SrZrFe4 (F-43m): reaching a set density by adjusting pressure

The question for SrZrFe4 (F-43m) is at which pressure its density reaches 7.640 g/cm³, within 0.050 g/cm³. I am answering it with PBE calculations in Quantum ESPRESSO 7.5. I can only run calculations at the following settings: 0, 4, 8, 12 and 16 GPa.

My first calculation was at 8 GPa. The result is 7.407 g/cm³. The value so far was too low. Since pressure raises the density, I moved to 16 GPa, on the side this points to, and obtained 7.878 g/cm³. A straight line through the last two runs reaches the target at about 12.0 GPa. The nearest available setting is 12 GPa, which gives 7.667 g/cm³. This meets the target within the tolerance, so I concluded the search after three runs.